## A prescribed band gap for ZnAlGaO4 (Imma) and the biaxial strain in the (100) plane required to reach it

It is asked at which biaxial strain in the (100) plane the band gap of ZnAlGaO4 (Imma) reaches 2.676 eV, within 0.040 eV. The question is answered by calculations with PBEsol in VASP 6.6.1. The settings open to calculation are restricted to 0, +1.5, +3 and +4.5 %.

The search is begun at 0 %, where 3.139 eV is obtained. A value that is too high was obtained in the first run, which used the end point of the range of settings. The remaining settings all lie on one side of it, and +1.5 % is taken next. It gives 2.958 eV.

If the last two runs are joined by a straight line, the target is reached at about +3.8 %. The nearest setting that can be used is +4.5 %, where the value is 2.425 eV. A linear estimate from the last two runs places the target at about +3.1 %. The run is therefore made at +3 %, the nearest available setting, and yields 2.699 eV. Since this falls within the tolerance, the search is complete, four runs having been made.